Among 8 films that contain niobium, the one with a surface energy of 0.967 J/m² is to be found, to within 0.070 J/m². The candidates are calculated one at a time in the unnamed code with r2SCAN+D3(BJ).

The mean nearest-neighbour distance of each candidate is known from earlier calculations and is listed in the following table.

| candidate | crystal structure | film | mean nearest-neighbour distance (Å) |
|---|---|---|---|
| HfTaNbC3(010) | Imm2 | 6.7 Å | 2.1848 |
| NbRh(101) | P4/mmm | 9.1 Å | 2.6817 |
| LiNbO3(10-11) | R-3 | 17.3 Å | 1.9021 |
| TaNbC2(110) | P4/mmm | 4.5 Å | 2.1367 |
| NbAlO4(010) | Pbcn | 16.9 Å | 1.8443 |
| Nb2O5(010) | Pmmn | 12.9 Å | 1.8578 |
| NbN(11-20) | NiAs type | 7.5 Å | 2.1008 |
| Nb2As3P(010) | Cm | 8.3 Å | 2.5218 |

For films that contain niobium, the mean nearest-neighbour distance and the surface energy have mostly risen together in earlier results: a larger mean nearest-neighbour distance went with a higher surface energy. The next candidate is chosen on this basis.

1. First, LiNbO3(10-11) is calculated, and a value of 1.076 J/m² is found.
2. The value is too high. The next candidate is therefore Nb2O5(010), whose mean nearest-neighbour distance of 1.8578 Å is smaller, and 0.934 J/m² is found for it.

The target, 0.967 J/m², is met within the tolerance, so the search ends with this crystal after two runs.